At which share of Al replaced by Ga does the volume per atom of Sc4Al3InN8 (P2/m) reach 10.9 Å³, within 0.1 Å³? Calculations with PBEsol in VASP answer this. The data set covers 0, 33.3, 66.7 and 100 % and no other settings.

The search begins at 66.7 %, with a result of 10.7 Å³. This is below the target, and the direction is not yet known. The next run is at 100 % and gives 10.9 Å³. That is within the tolerance. In total the search took two runs.